# Finding a crystal with a target electronic permittivity among crystals that contain oxygen

We search among 10 crystals that contain oxygen for a crystal with an electronic permittivity of 6.39, within 0.20. We calculate the electronic permittivity for one candidate at a time with PBE in VASP.

The table below gives the band gap of every candidate from earlier calculations.

```
candidate   structure  band gap (eV)
Ba2LaNbO6       Fm-3m          3.076
ScBiTeO2         I4mm          0.595
GaBiO3         I4/mcm          1.333
Mg3GeO4          Cmmm          1.760
NaNO2            Imm2          2.450
BaSb2O6         P-31m          2.845
Na2ZrAlBO6        R3m          3.010
KLi7O4          P-43m          3.876
YTaO4           I-4m2          2.522
TiGeO4         I4_1md          1.337
```

The choice of candidates follows a trend seen in earlier results for crystals that contain oxygen. In these, a larger band gap usually comes with a lower electronic permittivity.

We start with BaSb2O6 and obtain an electronic permittivity of 3.46.

This is too low, so we turn to a crystal with a smaller band gap: Mg3GeO4, with a band gap of 1.760 eV, gives 4.65.

The result lies below the target, which points to GaBiO3 with its smaller band gap of 1.333 eV. It yields 7.75.

A linear estimate from the last two results places the target near a band gap of 1.520 eV. The nearest remaining candidate, TiGeO4 with 1.337 eV, yields 6.29.

The crystal thus meets the target of 6.39, and no further candidate is needed.